Here the thickness of a film with (10-10) faces is varied until the calculated ionisation energy of BP (wurtzite) lies within 0.01 eV of 4.93 eV. All runs use PBEsol in VASP 6.6.1. The available settings are 8.3, 11, 13.8 and 16.5 Å, and runs at any other setting are not possible.

Starting at 8.3 Å, the workflow obtains 5.11 eV. With the starting setting at the edge of what is available and its result above the target, the search can only proceed in one direction. It moves to 11 Å, where the calculation returns 4.99 eV.

Since the last change helped but fell short, the setting is pushed further to 16.5 Å. The result there is 4.88 eV. The results at 11 Å and 16.5 Å lie on opposite sides of the target. The run at 13.8 Å, placed between them, returns 4.92 eV. The value is close enough to the target, and the workflow ends the search at this point.